## Searching crystals of four elements for a given net spin moment per atom

Among 11 crystals of four elements, one is wanted with a net spin moment per atom of 1.025 μB, give or take 0.040 μB. The net spin moment per atom comes from PBE calculations in VASP, run for one candidate at a time.

Earlier calculations already give the mean nearest-neighbour distance for every candidate, as listed here.

| candidate | structure | mean nearest-neighbour distance (Å) |
|---|---|---|
| AlCoAgPt | P4mm | 2.5763 |
| CrNiC2O6 | R-3 | 1.4653 |
| Sr2RhS2O2 | Imm2 | 2.2909 |
| TaCr2CN2 | Amm2 | 2.0909 |
| MnFe4Ni3Pt2 | P4mm | 2.5642 |
| Mn2Co4HgGe | R-3m | 2.4400 |
| V2AsPO8 | Amm2 | 1.6852 |
| CaV4CuO12 | P-1 | 1.7635 |
| ScFe2CuS4 | P4/mmm | 2.3741 |
| ZrTiCoSi2 | I-4m2 | 2.4841 |
| ZrCo2SnH6 | Amm2 | 1.7333 |

In earlier results for crystals of four elements, the ones with a larger mean nearest-neighbour distance mostly had a larger net spin moment per atom as well. This serves as a guide for the search.

1. The search starts with Mn2Co4HgGe, which gives 1.101 μB.
2. To bring the value down, a crystal with a smaller mean nearest-neighbour distance is needed. Sr2RhS2O2, with a mean nearest-neighbour distance of 2.2909 Å, gives 0.117 μB.
3. A linear estimate from the last two results points to a mean nearest-neighbour distance of about 2.4285 Å. ScFe2CuS4, at 2.3741 Å, is the nearest of those left, and its result is 0.516 μB.

Here the search comes to an end. Going by the rule that guided it and the results in hand, the crystal being sought would have a mean nearest-neighbour distance between 2.3741 Å and 2.4400 Å. None of the candidates still untried falls there. For reference, the closest result was 1.101 μB, obtained for Mn2Co4HgGe.